At which biaxial strain in the (001) plane does the density of InAs (zinc blende) reach 5.629 g/cm³, within 0.010 g/cm³? PBE+D3(BJ) calculations in ABINIT answer this. The set of possible settings consists of -3, -2, -1 and 0 % and nothing in between.

We start at 0 % and obtain 5.502 g/cm³. The current result is too low. We use the fact that stretching a crystal usually lowers its density and choose -2 % as the next setting. This run gives 5.603 g/cm³.

The direction is right, the step too small. At -3 %, further on, we obtain 5.659 g/cm³. The search ends without a match. Settings -3 % and -2 % lie next to each other and enclose the target 5.629 g/cm³, yet both miss the tolerance. We report -2 % as the closest, at 5.603 g/cm³, and estimate by linear interpolation that the target corresponds to about -2.5 %.

Here are all the runs from the steps above, listed in the order in which they run.

\begin{tabular}{lr}
\hline
strain (\%) & density (g/cm³) \\
\hline
0 & 5.502 \\
-2 & 5.603 \\
-3 & 5.659 \\
\hline
\end{tabular}